Using SevenNet-l3i5 in SevenNet, the maximum zone-centre phonon frequency without LO shift is calculated for candidates from 14 crystals that contain silver in turn until one lies within 20 cm⁻¹ of 416 cm⁻¹. The mean atomic mass is already known for every candidate and is listed below.

\begin{tabular}{lrr}
\hline
candidate & structure & mean atomic mass (u) \\
\hline
InAg3Au & R3m & 127.1 \\
Ga4AgPt & P4/mmm & 97.0 \\
Co4Cu3Ag & I4/mmm & 66.8 \\
Cu7Ag2Sn2Sb & P3m1 & 85.0 \\
TmAg2B2C & I4/mmm & 69.7 \\
InAgSe & P4/mmm & 100.6 \\
Ag2Pd7 & P-31m & 106.7 \\
AgAu2Pd & P-6m2 & 152.1 \\
YAgF4 & R-3m & 45.5 \\
Cu2AgIr & C2/m & 106.8 \\
LiAg2AsO4 & I-42m & 45.2 \\
NiCu2Ag3Sn2 & R3m & 93.4 \\
MgAg & CsCl type & 66.1 \\
InAgO & P4/mmm & 79.6 \\
\hline
\end{tabular}

The candidates are crystals that contain silver. For such crystals that contain silver, earlier results link a higher mean atomic mass with a lower maximum zone-centre phonon frequency without LO shift in most cases. The choice relies on this link.

For the first candidate, AgAu2Pd, the maximum zone-centre phonon frequency without LO shift comes out as 165 cm⁻¹. The result is too low, so the next candidate has a lower mean atomic mass: InAg3Au, at 127.1 u. It gives 144 cm⁻¹. The result for InAg3Au moved away from the target, against the rule of thumb, so mean atomic mass alone does not decide the outcome. The search continues. To bring the value up, Ag2Pd7 is calculated next, with a lower mean atomic mass of 106.7 u. It yields 181 cm⁻¹. Below target. Next is Cu7Ag2Sn2Sb, chosen for its lower mean atomic mass (85.0 u), with the result 167 cm⁻¹. The rule of thumb fails for Cu7Ag2Sn2Sb, whose result lies further from the target. The mean atomic mass is thus not decisive on its own, and further candidates are calculated. Since the value is below the target, a crystal with a lower mean atomic mass is chosen next. This is MgAg (66.1 u), which gives 181 cm⁻¹. Since the value is below the target, a crystal with a lower mean atomic mass is chosen next. This is YAgF4 (45.5 u), which gives 421 cm⁻¹. With this result the target of 416 cm⁻¹ is met, and the search stops after six runs.